Which of 8 crystals that contain oxygen has a volume per atom of 17.707 Å³, within 0.200 Å³? We calculate the volume per atom for one candidate at a time, with PET-MAD-S 1.6 in UPET. The table gives the known mean atomic mass of each candidate.

| candidate | structure | mean atomic mass (u) |
|---|---|---|
| CaZr3Pb2O9 | P4mm | 58 |
| TaAlO4 | C2/m | 45 |
| Ba2ZrPbO6 | Fm-3m | 67 |
| HfWO5 | Pmma | 63 |
| WGeO4 | Cmmm | 53 |
| SiGeO4 | Pmmm | 27 |
| Ag2PbO2 | C2/c | 91 |
| GeSnO4 | I4_1md | 43 |

Earlier results for crystals that contain oxygen show that those with a higher mean atomic mass mostly have a larger volume per atom. We use this to guide the choice.

The search begins with CaZr3Pb2O9, at a volume per atom of 14.454 Å³.

The result lies below the target. The next candidate needs a higher mean atomic mass. We take Ba2ZrPbO6 (67 u) and get 15.334 Å³.

A straight line through the last two results puts the target at a mean atomic mass of about 91 u. Ag2PbO2 comes nearest among those left, with 91 u. It gives 17.670 Å³.

That matches the target of 17.707 Å³, and we stop here after three runs.